This search covers 10 crystals of space group P3m1 that contain arsenic. The target is a minimum optical phonon frequency of 25.0 cm⁻¹, within 0.9 cm⁻¹. We run PET-OMat-S+D3(BJ) in UPET for one candidate at a time.

We already know the mean atomic mass of all candidates. The table gives it.

```
candidate    mean atomic mass (u)
Al2Ga4As3P3                  54.2
Al3As2P                      43.6
Al3Ga3As5P                   58.0
Ga3AsN4                      42.5
AlGa2In3As6                  80.0
GaInAsP                      72.6
GaIn5As5P                    87.5
GaIn2As3                     87.4
Ga5InBi3As3                 109.6
LuCuAsI                     110.1
```

We use a trend from earlier results. In crystals of space group P3m1 that contain arsenic, a higher mean atomic mass usually comes with a lower minimum optical phonon frequency.

1. The first candidate is Al3As2P. The calculation gives 61.1 cm⁻¹.
2. Too high. We move to a higher mean atomic mass and choose Ga5InBi3As3, whose mean atomic mass is 109.6 u. The result is 20.0 cm⁻¹.
3. Too low. We move to a lower mean atomic mass and choose GaIn5As5P, whose mean atomic mass is 87.5 u. The result is 27.9 cm⁻¹.

After three runs, no crystal was found. The results point to a mean atomic mass from 87.5 u to 109.6 u. None of the remaining candidates falls in this window. GaIn5As5P came closest, at 27.9 cm⁻¹.